Suppose we need the volume per atom of TiSe2 (CdI2 type) to be 19.731 Å³, within 0.050 Å³. Calculations with PBE+D3(BJ) in GPAW tell us which biaxial strain in the (0001) plane achieves this. Calculations are available only at the following settings: -3.6, -2.4, -1.2 and 0 %.

We begin at −3.6 % and obtain 19.453 Å³. The value so far is too low. Since stretching a crystal usually gives it more volume, the next setting to try is −1.2 %, which gives 20.097 Å³.

A straight line through the last two runs reaches the target at about −2.6 %. The nearest available setting is −2.4 %, which gives 19.762 Å³. The result lies within the tolerance of the target value, so no further runs are needed.